## Search among crystals of three elements for a target elastic constant C11

A search was made among 13 crystals of three elements for an elastic constant C11 of 478 GPa, within 10 GPa, with each candidate calculated in turn using PET-OMAD-S in UPET.

For each candidate, the volume per atom obtained in earlier calculations is listed in the table that follows.

| candidate | structure | volume per atom (Å³) |
|---|---|---|
| TaNbC2 | P4/nmm | 11.0 |
| ZrPdSn | half-Heusler | 20.9 |
| ZnCd3Te4 | P-4m2 | 32.6 |
| LuTlCu2 | Heusler | 17.3 |
| Tl2PdSi2 | P-3m1 | 21.4 |
| MgZnSe2 | R3m | 24.2 |
| HgBiS2 | P3m1 | 27.3 |
| AlW2N3 | P3m1 | 11.2 |
| Ta3MoSe6 | R3 | 19.5 |
| Nb2SiN | P4/mmm | 13.7 |
| CaGa2Se4 | I-4 | 25.4 |
| AlIn3P4 | P-4m2 | 24.0 |
| SnPb4Te5 | I4/mmm | 33.0 |

The choice of candidates was guided by earlier results for crystals of three elements, in which the elastic constant C11 was mostly lower where the volume per atom was larger. For MgZnSe2, the first candidate, the calculated elastic constant C11 was 83 GPa. To raise the result, a candidate with a smaller volume per atom was selected, namely TaNbC2 (11.0 Å³). It gave 477 GPa. The value agreed with the target of 478 GPa, so this crystal was taken as the one sought.